Finding the pressure that gives Zn (hcp) the right lattice parameter c

This search looks for the pressure that brings the lattice parameter c of Zn (hcp) to 4.73 Å, to within 0.02 Å, using PBEsol in VASP 6.6.1. Because runs can only be performed at 0, 4, 8 and 12 GPa, the question comes down to choosing among these settings.

To begin with, a run at 0 GPa gives 4.97 Å. It is known that pressure usually shortens the lattice parameters. Since the value found so far is too high, the search shifts accordingly to 4 GPa, where the result is 4.82 Å. Fitting a straight line to the last two points puts the target near 6.4 GPa. At 8 GPa, the nearest setting available, the result is 4.72 Å. This result is close enough to the target of 4.73 Å, and the search stops.